For LaC2 (I4/mmm), we look for the strain along [110] under uniaxial stress that brings the density to 5.28 g/cm³, within 0.01 g/cm³. Each run uses MACE-MPA-0 in MACE 0.3.16. We can only run calculations at -1, 0, +1 and +2 %, so those are the settings we have to work with.

We start at +2 % and get 5.19 g/cm³. Right now we are too low. Here the physics helps: stretching a crystal usually lowers its density. That points us to +1 %, which gives 5.22 g/cm³. A straight line through our last two results says about −1.0 %. We pick −1 %, the setting nearest to it, and get 5.29 g/cm³. The run at −1 % gives 5.29 g/cm³, and that meets the target.

Here are all the runs we just went through, in the order we made them.

| strain (%) | density (g/cm³) |
|---|---|
| 2 | 5.19 |
| 1 | 5.22 |
| −1 | 5.29 |